We want to find, among 9 crystals of four elements, one whose minimum direct gap is 0.764 eV to within 0.060 eV. Each candidate is calculated in turn with LDA in GPAW. All structures were first relaxed with r2SCAN+D3(BJ) and then used as they were. The mean atomic mass of each candidate is already known and is listed below.

```
candidate   structure  mean atomic mass (u)
ZnCdH4O4         P2/m                  24.6
CuBiSCl2         Cmcm                  75.1
Ga4In4Se7S       P3m1                  82.7
HfPtSe3S         P3m1                 107.1
Zr2HfSe3S3       P3m1                  77.1
GeSnTeSe        P-6m2                  99.5
H25C23NO4         P-1                   7.2
Zr2Sn2SeS7       P3m1                  60.3
ZrHfSe2S2          Cm                  82.0
```

In earlier results for crystals of four elements, the mean atomic mass and the minimum direct gap mostly move in opposite directions, those with a higher mean atomic mass having a smaller minimum direct gap. We follow this trend in choosing.

1. For ZnCdH4O4, the first candidate, the result is 1.925 eV.
2. Since the result is too high, we move to Ga4In4Se7S, whose mean atomic mass of 82.7 u is higher. Its result is 0.387 eV.
3. A linear estimate from the last two results suggests a mean atomic mass near 68.5 u. The closest remaining candidate is CuBiSCl2, at 75.1 u, which yields 0.570 eV.
4. A straight line through the last two results puts the target at a mean atomic mass of about 67.0 u. Of the remaining candidates, Zr2Sn2SeS7 comes nearest with 60.3 u, and it gives 1.105 eV.

A search of this kind can end without a result, and this one did. The rule that steered the search, together with the values already obtained, places the wanted mean atomic mass between 60.3 u and 75.1 u. None of the remaining candidates lies in that interval, and the closest result, 0.570 eV, belonged to CuBiSCl2.